### NbN (WC type): adjusting thickness of a film with (11-20) faces to reach a given mean nearest-neighbour distance

At what thickness of a film with (11-20) faces does NbN (WC type) have a mean nearest-neighbour distance of 2.14 Å, to within 0.01 Å? I find out with calculations in the unnamed plane-wave code, using r2SCAN. For this question I am restricted to runs at 4.4, 7.4, 10.4 and 13.3 Å.

I start at 13.3 Å and obtain 2.18 Å.

I began at an extreme setting, and the value came out too high. That leaves the settings on a single side, and of these I take 7.4 Å next. The result is 2.14 Å. The result falls inside the tolerance, and I stop the search at this point.